The task is to find a biaxial strain in its plane for MoTe2 (single layer). At that biaxial strain in its plane, the minimum direct gap should be 1.61 eV, within 0.02 eV. Calculations with HSE06 in VASP 6.6.1 answer this. The structures came from an earlier relaxation. That relaxation used LDA. The settings at which a calculation may be performed are restricted to 0, +1, +2 and +4 %.

The search begins at 0 %. There the value is 1.81 eV. The first run used a setting at one end of the range. Its result was too high. Only settings on one side remain. The next run uses +2 %. It gives 1.60 eV. The value is close enough to the target. No further runs are needed.